## Search for the share of B replaced by Al that gives BAs (zinc blende) a target shear modulus

At which share of B replaced by Al does BAs (zinc blende) have a shear modulus of 60.94 GPa? A deviation of up to 4.00 GPa is accepted. The search uses PBE calculations run in VASP. Runs are possible only at the following settings: 0, 25, 50, 75 and 100 %.

The first run is made at 25 %. It gives 81.46 GPa. This is above the target. A second point is needed to see the trend. It is taken at 75 % and gives 48.74 GPa. A linear estimate from the last two runs gives about 56 %. The closest setting available is 50 %. The run there gives 61.26 GPa. The target of 60.94 GPa is met within the tolerance. The search stops here.

The table below lists all runs described above, in the order in which they were made.

```
share replaced (%)  shear modulus (GPa)
25                                81.46
75                                48.74
50                                61.26
```